To locate the biaxial strain in the (0001) plane at which Ga3InTe2Se2 (P3m1) attains a band gap of 0.85 eV within 0.01 eV, we performed r2SCAN+D4 calculations in VASP at several settings. All calculations start from crystal structures that had been relaxed beforehand with PBE+D3(BJ). The setup permits computations at -2.4, -1.6, -0.8 and 0 %, and no further settings are included in the series.

At 0 %, the starting point of the search, the result is 0.72 eV.

With the first run placed at the outermost setting and its result below the target, every remaining candidate lies on one side. The next step is -1.6 %, and it gives 0.85 eV.

The target of 0.85 eV is thus met within the tolerance, which concludes the search.